### Finding a crystal with a set estimated Vickers hardness among elemental crystals

I search 9 elemental crystals for an estimated Vickers hardness of 84.86 GPa ± 3.00 GPa, calculating one candidate after another with SCC-DFTB in DFTB+. Earlier calculations give the mean nearest-neighbour distance of each candidate:

| candidate | structure | mean nearest-neighbour distance (Å) |
|---|---|---|
| C | P4_32_12 | 1.570 |
| Si | C2/m | 2.353 |
| C | R-3 | 1.501 |
| Si | P6_3/mmc | 2.364 |
| Si | Cmcm | 2.351 |
| Si | diamond | 2.364 |
| C | Ia-3 | 1.471 |
| Si | R-3 | 2.373 |
| C | P6_3/mmc | 1.539 |

For elemental crystals, earlier results show mean nearest-neighbour distance and estimated Vickers hardness mostly moving in opposite directions: a larger mean nearest-neighbour distance usually means a lower estimated Vickers hardness. I pick candidates accordingly. The search begins with C (P4_32_12), with an estimated Vickers hardness of 77.90 GPa. That is too low, so I turn to a crystal with a smaller mean nearest-neighbour distance: C (R-3), at 1.501 Å. It gives 84.03 GPa. C (R-3) gives 84.03 GPa, close enough to 84.86 GPa. That took two runs in all.